The aim is to find, among 12 films with (100) faces, one with an ionisation energy of 4.11 eV, within 0.09 eV. Candidates are calculated one by one with LDA in VASP. The structures used here come from an earlier relaxation with HSE06. Earlier calculations give the band gap of each candidate:

```json
[
  {"candidate": "Mg2AlAgS4(100)", "crystal structure": "I-42m", "film": "14.2 Å", "band gap (eV)": 1.345},
  {"candidate": "Al2AsP(100)", "crystal structure": "Pmn2_1", "film": "3.9 Å", "band gap (eV)": 2.038},
  {"candidate": "Ag2SnSeS2(100)", "crystal structure": "Cmc2_1", "film": "18.3 Å", "band gap (eV)": 0.532},
  {"candidate": "Zn4BeTe2Se3(100)", "crystal structure": "Imm2", "film": "4.0 Å", "band gap (eV)": 1.944},
  {"candidate": "Ag3AsS4(100)", "crystal structure": "Pmn2_1", "film": "11.6 Å", "band gap (eV)": 1.075},
  {"candidate": "LaZnPO(100)", "crystal structure": "P4/nmm", "film": "12.0 Å", "band gap (eV)": 1.035},
  {"candidate": "Sr2ZnCu2S2O2(100)", "crystal structure": "I4/mmm", "film": "6.0 Å", "band gap (eV)": 0.243},
  {"candidate": "ZnGeO3(100)", "crystal structure": "Pnma", "film": "10.1 Å", "band gap (eV)": 1.649},
  {"candidate": "AlCu2BS4(100)", "crystal structure": "I-4", "film": "7.6 Å", "band gap (eV)": 1.153},
  {"candidate": "TeO2(100)", "crystal structure": "P4_12_12", "film": "7.3 Å", "band gap (eV)": 3.038},
  {"candidate": "Ag2SiSe3(100)", "crystal structure": "Cmc2_1", "film": "6.0 Å", "band gap (eV)": 1.327},
  {"candidate": "Zn3Hg2Se5(100)", "crystal structure": "Imm2", "film": "4.1 Å", "band gap (eV)": 1.688}
]
```

Earlier results for films with (100) faces show that those with a larger band gap mostly have a higher ionisation energy. This guides the choice.

Starting with TeO2(100) gives an ionisation energy of 6.07 eV. This is too high, so the next candidate has a smaller band gap: Ag2SiSe3(100), with 1.327 eV. It gives 5.64 eV. Too high. The next choice is Sr2ZnCu2S2O2(100), whose band gap is smaller at 0.243 eV. It yields 4.13 eV. This crystal meets the criterion, so no further candidates are checked.